Which pressure gives the wanted mean nearest-neighbour distance for LaGa2BiO6 (P4/mmm)

The mean nearest-neighbour distance of LaGa2BiO6 (P4/mmm) should come to 2.1048 Å, within 0.0020 Å. I search over the pressure, with PBE in VASP. I can only run the calculation at 0, 2.5, 5 and 10 GPa.

The first run, at 0 GPa, gives 2.1140 Å.
Current result: too high. Because pressure usually brings the atoms closer together, the next setting is 5 GPa. It gives 2.0951 Å.
Drawing a straight line through the last two results, I expect the target at about 2.4 GPa. At 2.5 GPa, the nearest setting, the result is 2.1042 Å.
That is within the tolerance, so I stop here.